We look for a crystal with an ionisation energy of 6.43 eV, within 0.10 eV. There are 15 films with (110) faces to choose from. Each candidate is calculated on its own, with PBEsol in the unnamed code.

Earlier calculations provide one more number per candidate, the band gap. See the table.

```
candidate      crystal structure                     film  band gap (eV)
ScTaO4(110)                 P2/c                    3.7 Å          3.647
K2NaAlF6(110)              Fm-3m                    8.6 Å          5.495
LaNbO4(110)                 C2/c                   14.6 Å          3.553
CsCl(110)              CsCl type                   11.5 Å          4.493
SiO2(110)                 C222_1                   13.0 Å          1.716
Mg5Zn2O7(110)                  –  10 Å, Zn at the surface          1.230
GaP(110)             zinc blende                   15.4 Å          0.996
LiCl(110)              rock salt                    8.9 Å          5.058
Cd2SeS(110)               P4/mmm                    5.5 Å          0.670
ThCl4(110)              I4_1/amd                   11.9 Å          3.703
GaAlAs2(110)               I-42d                   14.0 Å          0.712
CdF2(110)               fluorite                    9.5 Å          2.810
CdSiP2(110)                I-42d                   18.0 Å          1.058
HfO2(110)                 Pca2_1                    3.6 Å          4.185
AlInP2(110)               Pmc2_1                   10.4 Å          1.497
```

For films with (110) faces, earlier results show that a larger band gap mostly goes with a higher ionisation energy. We use this to pick the next candidate. For CdF2(110), the first candidate, the ionisation energy is 7.33 eV. The result is too high, so we go to a smaller band gap. The next candidate is CdSiP2(110) (band gap 1.058 eV). We get 5.49 eV. We draw a straight line through the last two results. It points to a band gap of about 1.953 eV. The closest remaining crystal is SiO2(110) (1.716 eV). Its result is 6.49 eV. This is the crystal we were looking for.